# Looking through crystals of space group Imm2 that contain arsenic for a given density

The question is which of 10 crystals of space group Imm2 that contain arsenic has a density of 5.9 g/cm³, within 0.2 g/cm³. I calculated the density for one candidate at a time, with PBEsol in VASP. For all candidates, the mean atomic mass is known beforehand:

```
candidate    mean atomic mass (u)
La2GaPt2As                    135
Al5SbAs2P2                     47
Al2In3As5                      77
La2GaNi2As                     90
Al2GaIn2As5                    73
La2GaPd2As                    106
Ga2InAsN2                      60
Al5AsP4                        33
B3Sb2As                        58
Ga3BiAsP                       87
```

For crystals of space group Imm2 that contain arsenic, earlier results link the two properties. Those with a higher mean atomic mass mostly have a higher density. I picked candidates on that basis.

I started with La2GaPt2As, which gives 10.1 g/cm³.

The value is too high. Next came Al2In3As5, with a lower mean atomic mass of 77 u. That gives 5.0 g/cm³.

From the last two runs, a linear estimate gives a mean atomic mass of roughly 87 u. Ga3BiAsP has 87 u, the nearest of those left. The result is 5.9 g/cm³.

That settles it, after three runs in total.